**The density of CdRh2Pb3 (Fmm2) as a function of share of Pb replaced by Ge**

Using PBE in SIESTA, we look for the share of Pb replaced by Ge at which CdRh2Pb3 (Fmm2) reaches a density of 11.7 g/cm³, allowing a deviation of 0.2 g/cm³. Runs exist for 0, 33.3, 66.7 and 100 % and for no other settings, so the question has to be answered on this grid.

We start at 100 % and obtain 8.6 g/cm³. Since the first run, made at the end of the range, gave a value that was too low, every setting that could raise it lies on the same side. We take 33.3 % next and find 10.7 g/cm³. A linear estimate based on the last two runs places the target at roughly 2 %. At 0 %, the closest setting we can use, the result is 11.7 g/cm³. This is within the tolerance of the target, so the search ends here.